# GaInAs2 (R3m): strain along [0001] under uniaxial stress required for a specified volume per atom

The task is to find the strain along [0001] under uniaxial stress at which the volume per atom of GaInAs2 (R3m) reaches 25.806 Å³, within 0.008 Å³. Each run is a SevenNet-0+D3(BJ) calculation in SevenNet 0.13.0. The set of permitted settings is limited to 0, +0.5, +1 and +1.5 %.

The initial run is made at 0 % and gives 25.703 Å³. The current value is too low. Since stretching a crystal usually gives it more volume, the next run uses +0.5 %, which gives 25.751 Å³. Drawing a straight line through the last two results puts the target near +1.07 %. The next run uses +1 % and gives 25.802 Å³. This is within the tolerance of the target, and the search ends after three runs.